This entry determines, by calculations with r2SCAN in VASP, the biaxial strain in the (0001) plane that brings the density of W2C (P-31m) to 16.55 g/cm³ within 0.04 g/cm³. The available runs are limited to the settings -1.5, 0, +1.5 and +3 %.

A first run at 0 % gives 16.79 g/cm³. Given that stretching a crystal usually lowers its density, a value that is too high points towards +3 %. The run at that setting gives 16.29 g/cm³. A linear estimate from the last two results places the target near +1.4 %. The closest setting that can be used is +1.5 %, which yields 16.54 g/cm³. The result meets the target within the tolerance, and the search stops here, after three runs.